## Searching crystals that contain cadmium for a target Debye temperature

Which of 10 crystals that contain cadmium has a Debye temperature of 201 K, within 5 K? The Debye temperature is calculated for one candidate at a time with PET-OMAD-S in UPET.

The candidates and their known mean atomic masses are as follows.

| candidate | structure | mean atomic mass (u) |
|---|---|---|
| CdCu2SnSe4 | Aem2 | 84 |
| CdHg2Te3 | I-4m2 | 149 |
| MgZnCd2Te4 | Pm | 103 |
| CaCd2As2 | P-3m1 | 83 |
| ZnCd3SeS3 | R3m | 72 |
| Cd3HgS4 | P-43m | 83 |
| Cd4Se3S | Cm | 90 |
| CdS | rock salt | 72 |
| Cd3Pd2 | P-3m1 | 110 |
| MgBeCdS3 | P3m1 | 40 |

Within crystals that contain cadmium, earlier results link a higher mean atomic mass to a lower Debye temperature in most cases. This points the search to the next candidate.

The calculation for CaCd2As2, the first candidate, gives 260 K. This is too high, so a crystal with a higher mean atomic mass is next: Cd3Pd2, with 110 u. It gives 203 K. Its value matches the target of 201 K within the tolerance, so this is the crystal the search looked for.